# Screening of crystals of two elements for a target maximum zone-centre phonon frequency without LO shift

Calculations with PET-OMat-S in UPET are used to find, among 11 crystals of two elements, a crystal whose maximum zone-centre phonon frequency without LO shift equals 479.73 cm⁻¹ to within 10.00 cm⁻¹. Only one candidate is calculated at a time.

The candidates are listed below together with their mean nearest-neighbour distance, taken from earlier calculations.

```json
[
  {"candidate": "CoSn2", "structure": "I4/mcm", "mean nearest-neighbour distance (Å)": 2.742},
  {"candidate": "NiRu", "structure": "CsCl type", "mean nearest-neighbour distance (Å)": 2.521},
  {"candidate": "La2Pb", "structure": "P6_3/mmc", "mean nearest-neighbour distance (Å)": 3.373},
  {"candidate": "SrAu5", "structure": "P6/mmm", "mean nearest-neighbour distance (Å)": 2.924},
  {"candidate": "PbSb", "structure": "rock salt", "mean nearest-neighbour distance (Å)": 3.184},
  {"candidate": "Cu5Au2", "structure": "C2/m", "mean nearest-neighbour distance (Å)": 2.582},
  {"candidate": "SrF2", "structure": "fluorite", "mean nearest-neighbour distance (Å)": 2.540},
  {"candidate": "NbAl2", "structure": "fluorite", "mean nearest-neighbour distance (Å)": 2.707},
  {"candidate": "GaBi", "structure": "zinc blende", "mean nearest-neighbour distance (Å)": 2.803},
  {"candidate": "W2N", "structure": "I4_1/amd", "mean nearest-neighbour distance (Å)": 2.136},
  {"candidate": "Co4Pt5", "structure": "I4/mmm", "mean nearest-neighbour distance (Å)": 2.636}
]
```

Earlier results for crystals of two elements show that those with a larger mean nearest-neighbour distance mostly have a lower maximum zone-centre phonon frequency without LO shift. This was used to guide the choice of candidates.

The calculation for SrAu5, chosen as the first candidate, gives 159.57 cm⁻¹. A crystal with a smaller mean nearest-neighbour distance is required because the result lies below the target. W2N, with a mean nearest-neighbour distance of 2.136 Å, is calculated next and gives 509.72 cm⁻¹. A crystal with a larger mean nearest-neighbour distance is required because the result lies above the target. NiRu, with a mean nearest-neighbour distance of 2.521 Å, is calculated next and gives 219.74 cm⁻¹. No further candidate was identified. On the basis of the calculated values and the rule applied throughout the search, a mean nearest-neighbour distance between 2.136 Å and 2.521 Å would be required, and no untried crystal lies in this range. The closest value obtained was 509.72 cm⁻¹, for W2N.